# Searching crystals that contain silicon for a target effective hole mass

Among 13 crystals that contain silicon, we search for one with an effective hole mass of 2.165 mₑ within 0.100 mₑ. Candidates are computed one by one using PBE in CP2K 2026.2. Prior to these calculations, the geometries were relaxed using PBEsol.

Previously calculated values of the minimum direct gap for all candidates are collected in the table that follows.

```json
[
  {"candidate": "Si7Ge", "structure": "R3m", "minimum direct gap (eV)": 1.320},
  {"candidate": "Ti3Si3N8", "structure": "R3", "minimum direct gap (eV)": 1.712},
  {"candidate": "SiCO4", "structure": "P6_3", "minimum direct gap (eV)": 6.262},
  {"candidate": "Ti3SiO8", "structure": "C2/m", "minimum direct gap (eV)": 1.456},
  {"candidate": "Mg4SiPbO8", "structure": "F-43m", "minimum direct gap (eV)": 2.154},
  {"candidate": "ScInSiGeO7", "structure": "P1", "minimum direct gap (eV)": 3.384},
  {"candidate": "SnSiO4", "structure": "C222_1", "minimum direct gap (eV)": 3.084},
  {"candidate": "TiSi4C5", "structure": "R3m", "minimum direct gap (eV)": 1.461},
  {"candidate": "ScInSi2O7", "structure": "C2", "minimum direct gap (eV)": 3.639},
  {"candidate": "Hf2SiGeO8", "structure": "Pmmm", "minimum direct gap (eV)": 1.571},
  {"candidate": "TaSi2BiO8", "structure": "I-4m2", "minimum direct gap (eV)": 1.702},
  {"candidate": "Si6SnC7", "structure": "R3m", "minimum direct gap (eV)": 2.409},
  {"candidate": "SiPbC2", "structure": "P3m1", "minimum direct gap (eV)": 0.939}
]
```

The choice of candidates relies on a trend from earlier results for crystals that contain silicon: a larger minimum direct gap mostly goes with a larger effective hole mass.

The first candidate, ScInSi2O7, gives an effective hole mass of 2.351 mₑ. A smaller minimum direct gap is needed, and ScInSiGeO7 (3.384 eV) is calculated next, returning 2.159 mₑ. With this, the crystal sought is found after two runs.